**Finding the biaxial strain in the (110) plane at which SiC (zinc blende) reaches a wanted strain normal to the plane**

We look for the biaxial strain in the (110) plane at which SiC (zinc blende) has a strain normal to the plane of -0.8 % (to within 0.1 %), using PBEsol+D3(BJ) in Quantum ESPRESSO 7.5. Runs can be performed at -3, -1.5, +1.5 and +3 %, but not at any intermediate setting.

Starting at -1.5 %, we obtain 0.5 %. The value we have is too high, and a crystal that is stretched in a plane usually gets thinner across it. This places the next run at +1.5 %, which returns -0.4 %. By a linear estimate the target lies near +2.8 %. The nearest setting we can use is +3 %, which gives -0.8 %. The result falls within the tolerance, and no further runs are needed.